This search looks for a crystal with a degree of spin polarisation near the Fermi level of 45.1 %, within 2.0 %, among 9 crystals that contain iron. Each candidate is calculated separately with PBE as implemented in CP2K. Structural relaxation preceded the calculations and was carried out with LDA.

The following table lists the mean atomic mass, already known, for each candidate.

| candidate | structure | mean atomic mass (u) |
|---|---|---|
| ScTa2Fe | P4/mmm | 115.68 |
| FeNiB2 | Amm2 | 34.04 |
| Fe3Co4Pt | I4/mmm | 74.79 |
| La2AlFeO6 | P4/mmm | 45.66 |
| Fe2SeO | I-4m2 | 51.66 |
| MnFe2NiB4 | Pm | 33.57 |
| Fe3Ni3Pt2 | P4mm | 91.72 |
| Fe7Co | Im-3m | 56.23 |
| Fe2SiO4 | I-42m | 29.11 |

For crystals that contain iron, earlier results indicate that the degree of spin polarisation near the Fermi level is mostly lower where the mean atomic mass is higher. This trend is used to select the next candidate.

For the first candidate, Fe3Co4Pt, the degree of spin polarisation near the Fermi level comes out as 50.8 %. Since the value exceeds the target, the search moves to a higher mean atomic mass and takes Fe3Ni3Pt2 (91.72 u). Its result is 43.8 %. This lies within the tolerance, which identifies this crystal as the one sought.